Using VASP with PBEsol, we determine the biaxial strain in the (010) plane at which the effective hole mass of ZrHfN2O (Cm) comes to 0.988 mₑ, allowing a tolerance of 0.010 mₑ. Runs are limited to 0, +1.5, +3 and +4.5 %, and no intermediate settings are available.

At 0 %, the starting point, the result is 0.834 mₑ. A value that is too low at the outermost setting leaves only one direction for the search. The next run therefore used +1.5 %, and the value obtained was 0.903 mₑ. A straight line through the last two runs reaches the target at about +3.3 %. The nearest available setting is +3 %, which gives 0.994 mₑ. This lies within the tolerance, and the search is complete after three runs in total.